The question is which share of Sn replaced by Ge brings the mean nearest-neighbour distance of Si3Sn (Fmm2) to 2.380 Å, within 0.003 Å. Runs with r2SCAN in the unnamed plane-wave code are used to find it. Runs could be carried out at 0, 33.3, 66.7 and 100 % and at no other setting.

Starting at 100 %, the calculation returns 2.364 Å. The first run was made at an extreme setting. Its result was too low. This left only the settings on one side as candidates. The next choice was 33.3 %, which gave 2.400 Å.

A straight line through the last two runs reaches the target at about 70 %. The nearest available setting is 66.7 %, which gives 2.381 Å. This result lies within the tolerance, so the search ends here.